For Ba3In2O6 (I4/mmm), I look for the biaxial strain in the (100) plane that brings the volume per atom to 16.916 Å³, with a tolerance of 0.020 Å³. Each run is a PBEsol calculation in VASP. The settings at which I am able to carry out runs are -2.4, -1.6, -0.8 and 0 %.

I start with a run at 0 % and obtain 17.317 Å³. My result is too high at this point. Since stretching a crystal usually gives it more volume, the next setting should be -1.6 %. It gives 17.064 Å³.

From the last two runs, a straight line suggests about -2.54 %. I take -2.4 %, the nearest available setting, which gives 16.926 Å³. With this I have reached 16.916 Å³ within the tolerance, after three runs in all.